## Required strain along [111] under uniaxial stress for a given volume per atom of Fe4Co3Pd (Im-3m)

The question is at which strain along [111] under uniaxial stress the volume per atom of Fe4Co3Pd (Im-3m) reaches 11.40 Å³, within 0.01 Å³. I answer it with LDA calculations in VASP 6.6.1. Runs are available only at -1.5, 0, +1.5 and +3 %.

My first setting was 0 %, which gives 11.24 Å³.

Status: the value is too low. From physics, stretching a crystal usually gives it more volume. I therefore ran +3 % next, which returned 11.40 Å³. That is within tolerance, so I stopped there.